## Looking for the right electron affinity among films with (11-20) faces that contain selenium

Here the goal is an electron affinity of 3.4 eV, to within 0.1 eV, and the candidates are 10 films with (11-20) faces that contain selenium. Using HSE06@PBE in GPAW 26.7.0, we calculate them one at a time. The structures themselves were not relaxed in these calculations. That step had been done earlier with PBEsol. Previous calculations provide a starting point: the band gap of each candidate, shown here.

```
candidate          crystal structure   film  band gap (eV)
MgSe(11-20)                 wurtzite  6.3 Å            3.8
SnPbSe2(11-20)                  R-3m  8.5 Å            1.2
Zn2TeSe(11-20)                   R3m  8.3 Å            2.6
Pb2SeS(11-20)                   P3m1  5.0 Å            2.3
Sn2TeSe(11-20)                  R-3m  8.7 Å            0.9
NaBiSeS(11-20)                   R3m  4.1 Å            2.9
Cd2TeSe(11-20)                   R3m  6.7 Å            2.2
Cd2SeS(11-20)                    R3m  6.3 Å            2.5
NaSbTeSe(11-20)                  R3m  6.3 Å            1.1
ZnCd2Te2Se(11-20)               P3m1  4.4 Å            2.8
```

For films with (11-20) faces that contain selenium, earlier results show that band gap and electron affinity tend to move in opposite directions: a larger band gap mostly means a smaller electron affinity. We use this to pick the next candidate. First up is NaBiSeS(11-20), and its electron affinity is 2.5 eV. The value lies below the target. A crystal with a smaller band gap should help, so SnPbSe2(11-20) (1.2 eV) is next, giving 3.6 eV. The result is above the target, so we turn to a crystal with a larger band gap, namely Cd2TeSe(11-20) (2.2 eV), which gives 3.7 eV. The result for Cd2TeSe(11-20) moved away from the target, against the rule of thumb, so the band gap is not all that counts. The search goes on. With the result above the target, I go to a larger band gap and calculate ZnCd2Te2Se(11-20) (2.8 eV). It gives 3.2 eV. The last two results, joined by a straight line, reach the target at a band gap of about 2.6 eV. Among the remaining crystals, Zn2TeSe(11-20) is nearest with 2.6 eV, giving 3.3 eV. So this is the crystal we set out to find, and it took five runs to get there.